A worked example: strain along [0001] under uniaxial stress and the mean nearest-neighbour distance of TiCo6SiGe5 (P6mm)

For TiCo6SiGe5 (P6mm), we look for the strain along [0001] under uniaxial stress that gives a mean nearest-neighbour distance of 2.402 Å (within 0.002 Å). Calculations with SevenNet-l3i5 in SevenNet will tell us. Our choice is limited to -1.5, -0.75, 0, +0.75 and +1.5 %. Any other setting is outside what we can compute.

The first run is at 0 %. It gives 2.422 Å. We are too high at the moment. Recall that stretching a crystal usually moves its atoms apart. This points us to −1.5 %, which gives 2.398 Å. The target lies between the results at −1.5 % and 0 %. So we try −0.75 %, which lies between them. It gives 2.410 Å. None of the settings gives a result within the tolerance. The target of 2.402 Å is bracketed by the neighbours −1.5 % and −0.75 %. Of these, −1.5 % comes closest, with 2.398 Å. If we join the two results by a straight line, the target sits at about −1.25 %.